Which pressure gives LaTaSi2O8 (I-4m2) the wanted lattice parameter c

The question is at which pressure the lattice parameter c of LaTaSi2O8 (I-4m2) reaches 5.9712 Å, within 0.0020 Å. I answered it with PBEsol calculations in VASP 6.6.1. Calculations can only be done at 0, 2.5, 5 and 7.5 GPa.

Starting at 0 GPa, the result is 5.9875 Å. So far the value is too high. The next setting follows from the fact that pressure usually shortens the lattice parameters, which points to 5 GPa. Its result is 5.9573 Å.

Linearly, the last two runs point to about 2.7 GPa. The nearest setting is 2.5 GPa, and the calculation there gives 5.9724 Å. With this result inside the tolerance, the search is complete after three runs.